**Selecting one of the crystals of space group I-42m that contain sulfur by its band gap**

This section describes how I searched 8 crystals of space group I-42m that contain sulfur for a band gap of 1.17 eV (within 0.06 eV), computing the band gap for each candidate in turn with LDA (VWN) in FLEUR MaX-R8.1. The crystal structures had been relaxed with r2SCAN before these calculations.

Each candidate's mean atomic mass is known in advance, as shown in the table below.

| candidate | mean atomic mass (u) |
|---|---|
| GaInAu2S4 | 88.34 |
| GaCd2AgS4 | 66.33 |
| Zn2AlCuS4 | 43.69 |
| GaInCu2S4 | 54.98 |
| Li2GaInS4 | 40.83 |
| ZnCu2GeS4 | 49.17 |
| Zn2GaCuS4 | 49.03 |
| GaInAg2S4 | 66.07 |

In earlier results for crystals of space group I-42m that contain sulfur, the ones whose mean atomic mass is higher mostly have a band gap that is smaller. This trend, which I apply only within crystals of space group I-42m that contain sulfur, guided the choice.

Starting with GaInCu2S4, I obtain 0.15 eV. Because this is too low, I picked Li2GaInS4 next, with a lower mean atomic mass (40.83 u). The calculation yields 1.84 eV. A straight line through the last two results puts the target at a mean atomic mass of about 46.44 u. Of the remaining candidates, Zn2GaCuS4 comes nearest (49.03 u), and it gives 1.16 eV. With this result, the crystal meets the target value 1.17 eV, and no further candidates were needed.